## Picking a crystal by its minimum direct gap: a look at crystals of space group C2/m

The search is for one of 12 crystals of space group C2/m with a minimum direct gap of 0.69 eV, give or take 0.10 eV. Each candidate is calculated in turn with vdW-DF-cx in SIESTA 5.4.2. For the geometry, an earlier relaxation with PBEsol was used.

Each candidate's mean atomic mass is known in advance, as the table shows:

| candidate | mean atomic mass (u) |
|---|---|
| SiGeO4 | 27.5 |
| YSc2GaN4 | 38.1 |
| LiNbO3 | 29.6 |
| AlIn3Cu4O8 | 47.1 |
| Ag5BrCl4 | 76.1 |
| MgZnO2 | 30.4 |
| NbAlO4 | 30.6 |
| Sc2S3 | 37.2 |
| In2Ag3BiO6 | 71.5 |
| Na2GaCoO4 | 29.8 |
| Al4GeO8 | 23.7 |
| ScInN2 | 46.9 |

Previous results give us a rule of thumb for crystals of space group C2/m. When their mean atomic mass is higher, their minimum direct gap is mostly smaller, and this guides the choice.

Our first calculation, for ScInN2, gives 1.46 eV. The value lies above the target. A crystal with a higher mean atomic mass should help, so AlIn3Cu4O8 (47.1 u) is next, giving 0.74 eV. This crystal fits the target of 0.69 eV, and the search ends here.